### Tuning the band gap of LaLuTa2O8 (C2) through the biaxial strain in the (001) plane

Which biaxial strain in the (001) plane brings the band gap of LaLuTa2O8 (C2) to 4.034 eV, give or take 0.005 eV? The answer comes from PBE calculations in Quantum ESPRESSO 7.5. The data set covers -1, 0, +1 and +2 % and no intermediate settings.

The search opens with a run at 0 %, which gives 4.048 eV.

This is too high, and one run does not show which way to go, so a second run follows at +1 %. It gives 4.076 eV.

The last step went the wrong way, so the next run is on the other side, at −1 %. It gives 4.031 eV.

This is within the tolerance, so the search ends here.

Between the runs, an interpolation places exactly 4.034 eV at about −0.82 %.